Here the goal is a strain normal to the plane of -0.721 % for NaTi2BiO6 (R3), to within 0.200 %, by adjusting the biaxial strain in the (0001) plane. I did the calculations with PBEsol in Quantum ESPRESSO 7.5. The only settings I can do runs at are -2.4, -1.2, +1.2 and +2.4 %.

At -1.2 % the first calculation gives 0.856 %. So far the value is too high. We know that a crystal that is stretched in a plane usually gets thinner across it, so the next setting I tried was +2.4 %. It gave -1.347 %.

The straight line through the last two results hits the target around +1.4 %. The closest setting is +1.2 %, and that gives -0.747 %. That falls inside the tolerance, and the search took three runs in total.